We look for the pressure that brings the bulk modulus of Be (hcp) to 128.73 GPa, to within 1.00 GPa, with PBEsol calculations run in VASP. No setting other than 0, 1.5, 3, 4.5 and 6 GPa can be run.

Starting point: 0 GPa, giving 124.24 GPa.

The first run used an end setting of the range and its result was too low, so only settings on one side remain. The next is 1.5 GPa, which gives 129.19 GPa. The result is close enough to 128.73 GPa, and the search ends here.